Which of 16 crystals that contain erbium has a transverse speed of sound of 2.89 km/s, within 0.08 km/s? Calculations with PET-OMat-S in UPET, one candidate at a time, can find out. Previous calculations supply the volume per atom for all of the candidates, collected here.

| candidate | structure | volume per atom (Å³) |
|---|---|---|
| ErZrC4 | Pmmm | 10.43 |
| GdErV2O8 | I-4m2 | 13.84 |
| ErTiC4 | Pmmm | 9.44 |
| ErYCdHg | F-43m | 25.73 |
| ErY3Ni4Sb4 | P-43m | 21.27 |
| ErYZnCd | F-43m | 24.43 |
| ThErAu2 | Pmma | 25.08 |
| ErYCdAg | F-43m | 24.88 |
| ErHfC4 | Pmmm | 10.32 |
| ErNbC2 | R-3m | 13.07 |
| ErZrHf2 | Pmm2 | 24.16 |
| ErSc | WC type | 27.72 |
| ErSbO4 | I-4m2 | 15.04 |
| ErZn | CsCl type | 22.10 |
| ErScC4 | Pmmm | 9.93 |
| ErYGaCd | F-43m | 24.15 |

Previous results offer a hint for crystals that contain erbium: where the volume per atom is larger, the transverse speed of sound is mostly lower. Starting with ErSbO4, the calculation gives 2.77 km/s. Since the value is below the target, GdErV2O8 follows, its volume per atom of 13.84 Å³ being smaller. It returns 2.93 km/s. This is the crystal the search was looking for, found after two runs.